Setting the in-plane stress of Zr2Ti3N5 (C2/m) by adjusting the biaxial strain in the (001) plane

At which biaxial strain in the (001) plane does the in-plane stress of Zr2Ti3N5 (C2/m) reach -8.2 GPa, within 0.8 GPa? Calculations with PBE in VASP 6.6.1 answer this. Keep in mind that the crystal can be computed at -1.5, -0.75, +0.75 and +1.5 % only.

Starting at -0.75 %, we obtain -4.1 GPa. The value so far is too high. Since more stretching needs more tensile stress, the next setting to try is -1.5 %, which gives -8.4 GPa.

Since this value lies within the tolerance, no further run is needed. For exactly -8.2 GPa, interpolation between the runs gives a setting of about -1.465 %.